Finding the share of Te replaced by S that gives Bi2Sb2Te3Se3 (Pm) the wanted density

For Bi2Sb2Te3Se3 (Pm), which share of Te replaced by S gives a density of 6.74 g/cm³ within 0.03 g/cm³? Calculations with PET-MAD-S 1.6+D3(BJ) in UPET answer this. Runs are possible at 0, 33.3, 66.7 and 100 % only.

The first run is at 100 %. It gives 6.25 g/cm³. Run one was made at an extreme setting and came out too low. That leaves settings on one side only. 66.7 % is next, with a result of 6.47 g/cm³. By a straight line through the last two results, the target lies at about 26 %. Closest setting: 33.3 %. It gives 6.74 g/cm³. The target was 6.74 g/cm³. This result is within the tolerance, so the search stops.